The task is to find which of 8 films with (10-10) faces that contain iridium has a density of states near the Fermi level of 1.52 states/eV per atom, within 0.03 states/eV per atom. The density of states near the Fermi level is calculated one candidate at a time with PBEsol in the unnamed plane-wave code.

Earlier calculations give the mean nearest-neighbour distance for every candidate, listed here:

| candidate | crystal structure | film | mean nearest-neighbour distance (Å) |
|---|---|---|---|
| Lu4Zn2CuIr(10-10) | R-3m | 6.9 Å | 2.79 |
| Co3IrRu2(10-10) | P-3m1 | 6.8 Å | 2.45 |
| IrMo(10-10) | R-3m | 5.5 Å | 2.64 |
| IrRu(10-10) | P-3m1 | 4.7 Å | 2.59 |
| Ir3W(10-10) | P6_3/mmc | 9.5 Å | 2.66 |
| Co3Ni2Ir(10-10) | P-3m1 | 6.6 Å | 2.40 |
| Ti3In3Ir2(10-10) | P-62m | 19.0 Å | 2.67 |
| Al4NiIr2Ru(10-10) | R-3m | 3.6 Å | 2.43 |

A helpful pattern from earlier work on films with (10-10) faces that contain iridium is that those with a larger mean nearest-neighbour distance mostly have a lower density of states near the Fermi level. We can use that to decide which candidate to try. For the first run I took IrMo(10-10), and the result is 1.12 states/eV per atom. This is less than the target, which points toward a smaller mean nearest-neighbour distance. Co3IrRu2(10-10), with 2.45 Å, gives 1.39 states/eV per atom. The result is below the target. I therefore moved to a crystal with a smaller mean nearest-neighbour distance, namely Co3Ni2Ir(10-10) (2.40 Å), which gives 1.51 states/eV per atom. This is close enough to the target of 1.52 states/eV per atom, so the search ends here, after three runs.